Finding the pressure that gives HfO2 (fluorite) a target density

For HfO2 (fluorite), find the pressure that gives a density of 11.12 g/cm³, to within 0.02 g/cm³. You compute each setting with PBEsol in GPAW 26.7.0. For this task, you pick your runs from 0, 3, 6 and 9 GPa and from nothing else.

You start at 9 GPa and obtain 11.22 g/cm³. The current value is too high. From physics we know that pressure raises the density, so 6 GPa is the sensible next choice. It yields 11.11 g/cm³. This lies within the tolerance, so the search stops. An interpolation between the runs puts exactly 11.12 g/cm³ at about 6.27 GPa.